## Finding a crystal with a chosen Debye temperature among crystals of space group P-6

The question is which of 10 crystals of space group P-6 has a Debye temperature of 594.84 K, within 20.00 K. I calculate the Debye temperature for one candidate at a time with PBEsol in the unnamed code. The table below lists the volume per atom of each candidate, taken from earlier calculations.

| candidate | volume per atom (Å³) |
|---|---|
| TaNbC2 | 11.93 |
| TaNbMoP3 | 15.04 |
| TaMoC2 | 11.30 |
| Zr3Si3N8 | 13.50 |
| TiTaVN3 | 10.21 |
| Ba3Na3Bi2P | 32.73 |
| Fe6SiGeB | 10.68 |
| TaVN2 | 10.30 |
| Pt6SiGe2 | 14.96 |
| TaVMoP3 | 14.17 |

I guide the choice by a trend seen in earlier results for crystals of space group P-6: those with a larger volume per atom mostly have a lower Debye temperature.

I start with TaNbC2. Its Debye temperature comes out as 422.04 K.

Too low. The next candidate has a smaller volume per atom: TiTaVN3 (10.21 Å³). The result is 665.16 K.

Linear estimate from the last two results: the target at a volume per atom near 10.71 Å³. The closest remaining candidate is Fe6SiGeB, with 10.68 Å³, and it yields 533.72 K.

With the result below the target, I go to a smaller volume per atom and calculate TaVN2 (10.30 Å³). It gives 632.62 K.

After four runs I end the search here. By the results so far and the rule I followed, the volume per atom of the wanted crystal should lie between 10.30 Å³ and 10.68 Å³. None of the remaining candidates has a value in that range. The nearest I came was 632.62 K, for TaVN2.